## Tuning the density of TaB2 (P6/mmm) through the share of Ta replaced by Nb

We search for the share of Ta replaced by Nb that gives TaB2 (P6/mmm) a density of 6.94 g/cm³ within 0.30 g/cm³. The density is calculated with PBEsol in VASP. Only the settings 0, 33.3, 66.7 and 100 % are available for calculation.

Starting at 0 %, the result is 12.39 g/cm³. At the starting setting, which lies at one end of the range, the value came out too high. All remaining candidates lie on one side of this setting. Of these, 66.7 % was run next. Its result is 8.77 g/cm³.

The last step moved toward the target without reaching it. Going further, the run at 100 % gives 6.97 g/cm³. The deviation from 6.94 g/cm³ is within the tolerance. In total, the search took three runs.